**Selection from films with (11-20) faces by ionisation energy**

The question was which of 10 films with (11-20) faces has an ionisation energy of 5.155 eV, within 0.050 eV. The ionisation energy was calculated with PBE+D3 in SIESTA 5.4.2, for one candidate at a time. Structural relaxation had been carried out beforehand with PBEsol.

From earlier calculations, the following values of band gap are available for the candidates:

```
candidate         crystal structure   film  band gap (eV)
AlBN2(11-20)                    R3m  8.5 Å          2.361
AlInCdO4(11-20)                 R3m  6.6 Å          1.354
MgZn2CdO4(11-20)               P3m1  5.0 Å          1.756
InAlN2(11-20)                  P3m1  9.9 Å          1.141
SrClF(11-20)               P6_3/mmc  4.1 Å          5.875
LaAlO3(11-20)                  R-3c  8.0 Å          3.866
GaBSbAs(11-20)                  R3m  3.8 Å          1.185
Hg2TeSe(11-20)                  R3m  4.5 Å          1.679
Al3AsP2(11-20)                 P3m1  7.8 Å          1.251
MgGeN2(11-20)                  P3m1  8.0 Å          0.761
```

For films with (11-20) faces, a larger band gap has been found in earlier results to go mostly with a higher ionisation energy. The choice was guided by this.

A value of 5.503 eV was obtained for MgZn2CdO4(11-20), the first candidate. The result exceeded the target, and InAlN2(11-20), whose band gap was 1.141 eV, was chosen for its smaller band gap. It gave 5.151 eV. This agrees with the target of 5.155 eV within the tolerance, and the search was concluded with this crystal. In total, two runs were made.